# Cs2Ge2I3Br3 (Pmmm): the pressure for a given band gap

The task is to find the pressure at which Cs2Ge2I3Br3 (Pmmm) has a band gap of 0.38 eV, within 0.01 eV. The calculations use PBE in VASP. Runs are possible only at 0, 0.5, 1 and 1.5 GPa.

The search starts at 0 GPa. The result is 0.55 eV. At the extreme setting of the first run, the value is too high. This leaves settings on one side only. The search moves to 1 GPa. It gives 0.38 eV. This meets the target of 0.38 eV. The search took two runs.